### Selecting from crystals with the rutile structure by mean nearest-neighbour distance

This section searches 12 crystals with the rutile structure for one with a mean nearest-neighbour distance of 2.5447 Å, within 0.0300 Å, calculating one candidate at a time with PBE+D3(BJ) in VASP 6.6.1.

The mean atomic mass, already known, is listed for each candidate below.

| candidate | mean atomic mass (u) |
|---|---|
| ZnF2 | 34 |
| SnS2 | 61 |
| GeO2 | 35 |
| CrBr2 | 71 |
| AuO2 | 76 |
| TaS2 | 82 |
| MgF2 | 21 |
| AgF2 | 49 |
| SiO2 | 20 |
| SnO2 | 50 |
| CaBr2 | 67 |
| MnO2 | 29 |

For crystals with the rutile structure, earlier results point to a trend: a higher mean atomic mass mostly comes with a larger mean nearest-neighbour distance. The choice of candidates follows it.

1. Starting with CaBr2, the calculation gives 2.8818 Å.
2. For AgF2, chosen for its lower mean atomic mass of 49 u after a result that was too high, the calculation gives 2.0743 Å.
3. Next is SnS2, with a mean atomic mass of 61 u, closest among the remaining candidates to the estimate of 59 u from a straight line through the last two results. It gives 2.5247 Å.

That is close enough to 2.5447 Å, so the search stops after three runs.